The question is which of 13 crystals that contain silicon has an effective electron mass of 0.071 mₑ, within 0.010 mₑ. The effective electron mass is calculated for one candidate at a time, with GLLB-SC in GPAW. The crystal structures had been relaxed beforehand with a different method, PBEsol.

The band gap of every candidate is known from earlier calculations. It is shown below.

```
candidate,band gap (eV)
Mg4SiGeSn2N8 (P1),3.539
HfSiGe4N8 (C2/m),2.140
Si5PbC6 (P3m1),0.722
SiGeO4 (C2),7.636
Si3GeSn2N8 (R3m),2.768
Si5SnC6 (Pm),1.874
Si3Ge3N8 (Pm),5.199
Si5PbN8 (F-43m),3.596
CdSiAs2 (I-42d),1.320
Si7SnC8 (Pm),2.733
Si2As3PO14 (P1),5.076
SiGeN2O (P2_1),6.136
HfSi4GeN8 (F-43m),4.678
```

Earlier results for crystals that contain silicon help here. In them, band gap and effective electron mass mostly increase together. The choice of candidate follows from this.

The first crystal tried is Si3Ge3N8. The result is 0.370 mₑ. The result is too high. The search moves to a smaller band gap. The next candidate is CdSiAs2, at 1.320 eV. It yields 0.073 mₑ. This crystal meets the target within the tolerance. No further candidates are needed.